# Biaxial strain in the (0001) plane needed for a chosen density in Al4Se3S (P3m1)

At which biaxial strain in the (0001) plane does the density of Al4Se3S (P3m1) reach 3.17 g/cm³, within 0.01 g/cm³? Calculations with PBE+D3(BJ) in GPAW are used to find out. For this, the options are -3, -1.5, 0, +1.5 and +3 %, with nothing outside that list.

At 0 %, the first result is 3.30 g/cm³. +3 % comes next, because the value is too high and stretching a crystal usually lowers its density. This run gives 3.17 g/cm³. That falls within tolerance, which finishes the search in two runs.